Searching crystals of the CsCl type for a wanted elastic constant C44

Problem: which of 10 crystals of the CsCl type has an elastic constant C44 of 94.63 GPa, to within 2.00 GPa? We calculate the elastic constant C44 with MACE-MPA-0 in MACE 0.3.16, one candidate at a time. From earlier calculations we have the following values of mean nearest-neighbour distance for the candidates.

\begin{tabular}{lr}
\hline
candidate & mean nearest-neighbour distance (Å) \\
\hline
ZrRu & 2.84 \\
AlCu & 2.58 \\
LuHg & 3.16 \\
YRh & 2.98 \\
AlIr & 2.61 \\
GaIr & 2.64 \\
TiRu & 2.66 \\
CuPd & 2.62 \\
HfRu & 2.81 \\
HfMn & 2.75 \\
\hline
\end{tabular}

Previous results for crystals of the CsCl type indicate that the elastic constant C44 is mostly lower when the mean nearest-neighbour distance is larger. That helps us choose among the candidates. For HfMn, the first crystal we calculate, the elastic constant C44 is 73.48 GPa. The result is below target, so AlIr, with a smaller mean nearest-neighbour distance of 2.61 Å, is next. It gives 133.92 GPa. A straight line through the last two results puts the target at a mean nearest-neighbour distance of about 2.70 Å. Of the crystals left, TiRu comes nearest (2.66 Å), and it gives 82.26 GPa. Drawing a straight line through the last two results, we expect the target at a mean nearest-neighbour distance of roughly 2.65 Å. We take GaIr (2.64 Å) and obtain 69.92 GPa. Against the expected trend, GaIr takes us further from the target. The mean nearest-neighbour distance alone does not decide the outcome, and we go on. With the value too low, the next choice is CuPd, which has a smaller mean nearest-neighbour distance of 2.62 Å and gives 95.64 GPa. That makes it the crystal we set out to find.